Finding the strain along [0001] under uniaxial stress at which NaN3 (R-3m) reaches a chosen band gap

Using VASP 6.6.1 and r2SCAN, we search for the strain along [0001] under uniaxial stress at which NaN3 (R-3m) reaches a band gap of 4.430 eV within 0.005 eV. Calculations are available only at the following settings: 0, +1, +2 and +3 %.

The first run, at +2 %, gives 4.356 eV. This is too low. With one point we cannot tell which way to go, so a second run is made at +1 %. It gives 4.393 eV. Fitting a straight line to the last two results puts the target at roughly 0.0 %. Running at 0 %, the nearest setting, gives 4.430 eV. That value lies close enough to the target of 4.430 eV, and the search stops after three runs.